## Search over the pressure for a desired lattice parameter a of NaScO2 (I4_1/amd)

This search looks for the pressure that brings the lattice parameter a of NaScO2 (I4_1/amd) to 4.363 Å, with a tolerance of 0.003 Å, using PBEsol calculations run in SIESTA 5.4.2. The available settings for this search are 0, 1.5, 3, 4.5 and 6 GPa, so the answer has to be taken from these alone.

At 0 GPa, the starting point, the result is 4.391 Å. Because pressure usually shortens the lattice parameters, a result that is too high tells us which side of the range to try next. We therefore choose 1.5 GPa and obtain 4.377 Å.

A straight line through the last two runs reaches the target at about 3.0 GPa. The nearest available setting is 3 GPa, which gives 4.364 Å. The result is close enough to the target of 4.363 Å, and the search stops after three runs.